Among 8 point defects in crystals that contain nickel, one is to be found whose substitution energy equals 0.7 eV within a tolerance of 0.1 eV. The candidates are calculated one after another, with BEEF-vdW in VASP 6.6.1.

Earlier calculations give the change in volume per atom of the candidates, which is tabulated below.

| candidate | crystal structure | defect | change in volume (%) |
|---|---|---|---|
| HfNi2Si2 | I4/mmm | Ge-doped, cell of 45 atoms | 0.472 |
| Co5NiS8 | F-43m | Au-doped, cell of 56 atoms | 1.554 |
| AlNi | CsCl type | Cd-doped, cell of 32 atoms | 3.110 |
| InNi3Sn2 | P6/mmm | Mg-doped, cell of 36 atoms | −0.352 |
| Ni2Ge | P6_3/mmc | Sb-doped, cell of 36 atoms | 1.611 |
| NiSi2 | fluorite | Pb-doped, cell of 48 atoms | 5.424 |
| AlNi7 | Fm-3m | Zn-doped, cell of 32 atoms | 0.227 |
| NbAl5Ni2 | I4/mmm | Co-doped, cell of 32 atoms | −0.256 |

Among point defects in crystals that contain nickel, a larger change in volume per atom has mostly been found to go with a higher substitution energy. The choice of candidates is guided accordingly.

Co-doped NbAl5Ni2 is calculated first. The result is 0.1 eV. The value lies below the target. A candidate with a larger change in volume per atom is therefore needed, and Ge-doped HfNi2Si2, with 0.472 %, is calculated, giving 0.8 eV. The search is concluded here, as this crystal gives the required value.